For GaN (wurtzite), the lattice thermal conductivity at 300 K depends on the biaxial strain in the (0001) plane. Runs with PBEsol in VASP find the biaxial strain in the (0001) plane that gives 252.1 W/(m K), within 4.0 W/(m K). Calculations can be done at -1.6, -0.8, 0, +0.8 and +1.6 % and at no other setting.

Start at −0.8 %. The run gives 234.8 W/(m K). The result lies below the target. A second run at −1.6 % is needed to find the direction. It gives 250.5 W/(m K). The result is close enough to the target. No further run is needed.